## Mean nearest-neighbour distance of NiO (R-3m) as a function of biaxial strain in the (0001) plane

This search seeks the biaxial strain in the (0001) plane at which the mean nearest-neighbour distance of NiO (R-3m) equals 2.0862 Å within 0.0010 Å, computed with rigid-ion Morse in LAMMPS. The accessible settings are restricted to -3, -2, -1 and 0 %.

At 0 %, the result is 2.0948 Å. Because stretching a crystal usually moves its atoms apart, a value that is too high points to -2 %. It gives 2.0764 Å. From a straight line through the last two points, the target lies near -0.9 %. The run at -1 %, closest to it, yields 2.0856 Å. This is within tolerance of the target, and no further runs are needed.